The mean nearest-neighbour distance of crystals of space group P4/nmm that contain selenium and selection of a candidate with the target value

A crystal with a mean nearest-neighbour distance of 2.37 Å, within 0.02 Å, was searched for among 8 crystals of space group P4/nmm that contain selenium. To this end, the mean nearest-neighbour distance was computed with Quantum ESPRESSO, using rev-vdW-DF2, for one candidate at a time. For each candidate, the mean atomic mass is already known and is given in the table below.

| candidate | mean atomic mass (u) |
|---|---|
| Fe3Se2S | 59.6 |
| Cu3Se2S | 63.4 |
| Pb2SeS | 131.4 |
| GeSnSe2 | 87.3 |
| NiSe | 68.8 |
| SnSe | 98.8 |
| Cd2TeSe | 107.8 |
| AlAuTeSe | 107.6 |

For crystals of space group P4/nmm that contain selenium, earlier results indicate that the mean nearest-neighbour distance is mostly larger when the mean atomic mass is higher. This relation was applied in selecting the candidates. The first candidate was SnSe, for which a mean nearest-neighbour distance of 2.89 Å was obtained. As the value was too high, Fe3Se2S was taken next because of its lower mean atomic mass of 59.6 u. A value of 2.22 Å was obtained. Fitting a straight line to the last two results pointed to a mean atomic mass of about 68.4 u. Next was NiSe, with 68.8 u, the nearest available. Result: 2.36 Å. Since this result lies within the tolerance, the search was concluded with this crystal.